# Screening films with (11-20) faces for a target electron affinity

The aim is to find which of 9 films with (11-20) faces has an electron affinity of 3.862 eV, to within 0.030 eV. The electron affinity is calculated for one candidate at a time with r2SCAN in the unnamed code.

Each candidate's band gap is already known from earlier work and is given in the table below.

| candidate | crystal structure | film | band gap (eV) |
|---|---|---|---|
| InP(11-20) | wurtzite | 10.4 Å | 1.665 |
| SiC2(11-20) | P3m1 | 5.9 Å | 0.563 |
| CsIBr2(11-20) | R-3m | 16.1 Å | 2.082 |
| Ga2BSbAs2(11-20) | P3m1 | 9.7 Å | 0.844 |
| CoAgO2(11-20) | R-3m | 8.5 Å | 0.600 |
| SnPbTeS(11-20) | R3m | 8.8 Å | 1.139 |
| InBiO3(11-20) | R3c | 11.7 Å | 2.759 |
| ZnSe(11-20) | wurtzite | 6.1 Å | 2.807 |
| CaSnO3(11-20) | R-3 | 8.3 Å | 2.695 |

Candidates are picked using a trend seen in earlier results for films with (11-20) faces, where a larger band gap mostly goes with a smaller electron affinity.

InBiO3(11-20) is tried first and gives 3.437 eV. The result falls short of the target, so a crystal with a smaller band gap is needed. InP(11-20), with 1.665 eV, gives 3.861 eV. That matches the target of 3.862 eV, and the search stops after two runs.